Among 10 crystals of three elements, one with a minimum direct gap of 0.79 eV, within 0.05 eV, is sought. Each candidate gets its own LDA calculation in GPAW. Structures were relaxed beforehand with r2SCAN.

Each candidate is listed with its mean atomic mass, which is already known.

```
candidate  structure  mean atomic mass (u)
K2PtBr4       P4/mmm                  84.7
TlAgTe        P4/nmm                 146.6
GaInP2         P-4m2                  61.6
Ru4Si3Ge          R3                  70.1
Ga5InN6         P3m1                  45.6
Ga3AlAs4        P3m1                  67.0
AlGa2As3          Cm                  65.2
MgZn3O4         P3m1                  35.6
ZnSn2O3         C2/m                  58.5
Li2SnO3       Cmc2_1                  30.1
```

In crystals of three elements, mean atomic mass is a useful guide, since earlier results mostly pair a higher mean atomic mass with a smaller minimum direct gap.

K2PtBr4 is calculated first and gives 1.29 eV.

That is too high, so the next candidate should have a higher mean atomic mass: TlAgTe, with 146.6 u, which gives 0.80 eV.

Close enough to 0.79 eV, so this crystal is the one looked for.